Among 11 films that contain mercury, the aim was to find one with an electron affinity of 4.34 eV, within 0.05 eV. Each candidate was calculated separately with PBE in GPAW. All crystals had first been relaxed with PBEsol, and these structures were then used for the calculations.

From earlier calculations, the band gap of every candidate was already known. These values are listed below.

```
candidate	crystal structure	film	band gap (eV)
Hg2TeS(11-20)	P3m1	4.4 Å	1.7
HgZnTe2(11-20)	R3m	4.4 Å	1.8
Cd4HgTe5(100)	Imm2	9.2 Å	1.3
ZnHgSeS(11-20)	P3m1	6.0 Å	1.7
MgHgTeSe(11-20)	P3m1	8.9 Å	1.4
Hg3Te2Se(11-20)	P3m1	9.1 Å	0.7
Hg2TeSe(010)	Pmc2_1	7.7 Å	0.5
HgS(11-20)	wurtzite	4.2 Å	1.5
Hg2P3Cl(001)	C2/c	11.2 Å	0.4
Hg5Te3Se2(110)	–	12 Å, Se at the surface	0.3
MgZnHgTe3(100)	Imm2	8.9 Å	1.4
```

The choice was guided by earlier results for films that contain mercury, in which a larger band gap was mostly found together with a smaller electron affinity.

1. I started with HgS(11-20), which gave 4.09 eV.
2. To bring the value up, a candidate with a smaller band gap was needed. The choice was MgHgTeSe(11-20), at 1.4 eV, and its result was 4.31 eV.

This crystal was therefore the one sought, found after two runs.